Search over biaxial strain in the (0001) plane for a target mean nearest-neighbour distance in YAl2InO6 (R32)

This search looks for the biaxial strain in the (0001) plane at which YAl2InO6 (R32) has a mean nearest-neighbour distance of 1.9011 Å, within 0.0020 Å. Each run uses PET-OMAD-S+D3(BJ) in UPET 0.3.1. Runs are available only at -3, -2, -1 and 0 %.

At 0 %, the first run gives 1.9338 Å.

The last result was too high. The next setting was chosen on the side indicated by a known effect. That effect is that stretching a crystal usually moves its atoms apart. With -2 %, the value is 1.9112 Å.

A linear estimate from the last two runs puts the target near -2.9 %. The closest setting is -3 %, which gives 1.9002 Å.

This is within the tolerance of the target, so the search stops.